The task is to find the strain along [001] under uniaxial stress at which the transverse strain of PdPtTe4 (P2_1/c) reaches -0.861 %, within 0.090 %. LDA calculations in SIESTA 5.4.2 provide the answer. The setup permits calculations at -2.4, -1.2, +1.2 and +2.4 % and at no other settings.

Starting at +1.2 %, the result is -0.447 %. The current result is too high, and a crystal that is stretched in one direction usually shrinks across it. The search therefore tries +2.4 % next and obtains -0.898 %. This is close enough to -0.861 % to meet the tolerance, so no further runs follow. Interpolating between the runs, exactly -0.861 % would occur at about +2.30 %.